The task: among 15 crystals that contain nickel, find one with a density of 13.22 g/cm³, give or take 0.30 g/cm³. Each candidate is calculated separately with PBE, using CP2K.

The table below gives the mean atomic mass of each candidate, which is known beforehand.

| candidate | structure | mean atomic mass (u) |
|---|---|---|
| Co2NiSi6 | Immm | 38.3 |
| NiSi2 | I4/mmm | 38.3 |
| TaNi3 | I4/mmm | 89.3 |
| Ni2PdPtRu2Si3 | Amm2 | 78.4 |
| Ta2Ni | antifluorite | 140.2 |
| TaGaNi3Cu3 | Pmmm | 77.2 |
| NbNiCu2 | F-43m | 69.7 |
| La2NiO4 | I4/mmm | 57.2 |
| Ni2IrSi6 | I4/mmm | 53.1 |
| FeNiB2 | P2_1/m | 34.0 |
| NbNiMo2 | Heusler | 85.9 |
| NiPt3Si4 | Pm | 94.5 |
| NiAs | NiAs type | 66.8 |
| Al5Ni2Cu | Pm | 39.5 |
| NiPtRh2Pb8 | P422 | 176.4 |

To choose the next candidate, we use a trend from earlier results for crystals that contain nickel: where the mean atomic mass is higher, the density is mostly higher too.

First up is Co2NiSi6, with a result of 4.95 g/cm³. Being below the target, the result points to a higher mean atomic mass. For Ta2Ni (mean atomic mass 140.2 u), the calculation gave 13.29 g/cm³. This crystal meets the target, and we have found it after two runs.